Among 10 crystals of space group C2, we look for one with a Debye temperature of 570.3 K within 10.0 K, calculating candidates one at a time with PET-MAD-S 1.6 in UPET.

From earlier calculations, the candidates have the following volumes per atom.

```
candidate	volume per atom (Å³)
SiGe3Sn2N8	12.11
Ga2In4Sb3As3	29.45
ScAlGa2In4N8	13.62
Ga2Cu2TeS3	20.59
Ta4Ru3Os	15.91
Ti2VCN2	9.44
Sc4ZnCdSe8	28.95
AlInHgTe2S2	29.71
Cd2Si2AsP3	21.88
Cd2Ge2AsP3	23.14
```

For crystals of space group C2, earlier results indicate that the Debye temperature is mostly lower where the volume per atom is larger. This guides the choice.

For the first candidate, Ga2In4Sb3As3, the Debye temperature is 232.7 K. The value falls short of the target, so ScAlGa2In4N8, with a smaller volume per atom of 13.62 Å³, comes next and gives 478.0 K. A smaller volume per atom should raise the result, so Ti2VCN2 (9.44 Å³) is calculated next, giving 836.0 K. From the last two results, a straight line suggests a volume per atom of about 12.54 Å³. SiGe3Sn2N8, with 12.11 Å³, is nearest among the rest and gives 565.8 K. The target is met by SiGe3Sn2N8, at 565.8 K, after four runs.